# Searching films that contain nitrogen for a target band gap

Among 13 films that contain nitrogen, one with a band gap of 2.23 eV (tolerance 0.10 eV) is sought. Each candidate is calculated in turn with PBEsol in VASP 6.6.1.

Known mean nearest-neighbour distances of the candidates, from earlier calculations:

```
candidate            crystal structure                    film  mean nearest-neighbour distance (Å)
TiN(001)                     rock salt                  16.8 Å                                 2.07
Al4PN3(11-20)                     P3m1                   8.2 Å                                 1.91
WMoN(110)                       I4_1md                   6.0 Å                                 1.99
ScAlGaN3(110)                     I4mm                   6.5 Å                                 2.03
MgSnN2(11-20)                      R3m                   5.1 Å                                 1.99
Sc2Al3Ga5N10(11-20)                  –  8 Å, Sc at the surface                                 1.90
NbNO(001)                       P2_1/c                   5.1 Å                                 1.91
NaSi2N3(110)                    Cmc2_1                  14.3 Å                                 1.81
Ti2N2O(110)                     Cmc2_1                   5.1 Å                                 1.80
Al2PN(010)                          Cm                  15.6 Å                                 1.99
ScAlN2(010)                       C2/m                   4.5 Å                                 1.98
Si2CN4(100)                       Aea2                  11.0 Å                                 1.48
LaNiBN(100)                     P4/nmm                   7.4 Å                                 1.84
```

The choice is guided by earlier results for films that contain nitrogen: a larger mean nearest-neighbour distance mostly means a smaller band gap.

First: WMoN(110), giving 0.00 eV.

Too low. Next is Ti2N2O(110), whose mean nearest-neighbour distance is smaller (1.80 Å). Result: 2.31 eV.

This crystal is therefore the answer, found after two runs.